# Screening crystals that contain barium for a target mean nearest-neighbour distance

Which of these 13 crystals that contain barium has a mean nearest-neighbour distance of 1.86 Å, within 0.03 Å? I calculated the mean nearest-neighbour distance one candidate at a time with r2SCAN+D3(BJ) in the unnamed code. The mean atomic mass is already known for each candidate:

| candidate | structure | mean atomic mass (u) |
|---|---|---|
| Ba2SiO4 | Pnma | 52 |
| BaSrTi2O6 | Cm | 42 |
| Ba3MoO6 | C2/m | 60 |
| BaCu2O2 | I4_1/amd | 59 |
| BaO | NiAs type | 77 |
| BaO2 | I4/mmm | 56 |
| BaScIO2 | Cmcm | 68 |
| Ba2GeO4 | I4/mmm | 59 |
| BaSr5O6 | P-62m | 56 |
| Ba2TaAlO6 | Fm-3m | 58 |
| BaSrHf2O6 | Pmc2_1 | 68 |
| Ba3SrO8 | Immm | 52 |
| BaSrHf2O6 | Cmmm | 68 |

Past results on crystals that contain barium point one way. A higher mean atomic mass usually comes with a larger mean nearest-neighbour distance, and that helps decide what to try.

1. Starting with BaSrHf2O6 (Cmmm), the calculated mean nearest-neighbour distance is 2.21 Å.
2. That's too high, so next is a crystal with a lower mean atomic mass: BaO2, at 56 u. It gives 1.88 Å.

This crystal fits the target of 1.86 Å. The search ends here.